The target is a minimum direct gap of 1.695 eV for Al6AsP5 (Cm), within 0.005 eV. The setting to vary is strain along [001] under uniaxial stress. Each run uses LDA in CP2K 2026.2. The geometries were not relaxed in this step. They had been relaxed with r2SCAN before. The settings at which a calculation may be performed are restricted to -2, -1, 0, +1 and +2 %.

The first run is at 0 %. It gives 1.676 eV. The result falls short of the target. A second run is needed to find the direction. At -1 % the value is 1.652 eV.

The last two runs give a straight line. That line hits the target at roughly +0.8 %. So the next run is at +1 %. It yields 1.697 eV. This is within the tolerance. The search ends here.